We want the biaxial strain in the (0001) plane that brings the band gap of AlAsO4 (P3_121) to 3.77 eV. A deviation of up to 0.01 eV is accepted. The runs use PBE+D3(BJ), in VASP. Before these calculations, each crystal structure had been relaxed with PBE. Bear in mind that the runs are limited to 0, +1, +2 and +3 %.

A first calculation at +3 % gives 3.70 eV.
The first setting was the outermost one available. Its value was too low. So the remaining choices all lie on one side. We try +1 % next and obtain 3.77 eV.
That lies within the tolerance. The search is complete after two runs.